Goal: a volume per atom of 17.00 Å³, within 0.80 Å³, among 12 crystals of space group P3m1. Method: r2SCAN in VASP 6.6.1, applied to one candidate after another.

We already know the mean atomic mass of every candidate. It is listed below:

```
candidate    mean atomic mass (u)
SiGe3C2                     45.00
HfTiSnN3                    64.51
InTlBi2                    184.29
BeCd5Se3S3                  75.35
TaGe2B                      84.25
MgHg2Te2Se                 126.61
Hg2SeS                     128.05
Ca2Mg4Bi3As                 87.92
La2LuY3O9                   57.57
Si2Pb                       87.79
TiTaCo9W                    78.59
La2LuYO6                    63.77
```

We know something from earlier results. In crystals of space group P3m1, the volume per atom is mostly larger when the mean atomic mass is higher. The search uses this.

1. The search begins with TiTaCo9W, which gives 11.35 Å³.
2. Too low. The next choice is Si2Pb, whose mean atomic mass is higher, at 87.79 u. Its result is 25.82 Å³.
3. The linear estimate from the last two results is a mean atomic mass of about 82.18 u. Among the remaining candidates, TaGe2B is nearest, with 84.25 u. The result is 17.12 Å³.

This is the crystal we wanted. No further candidates are needed.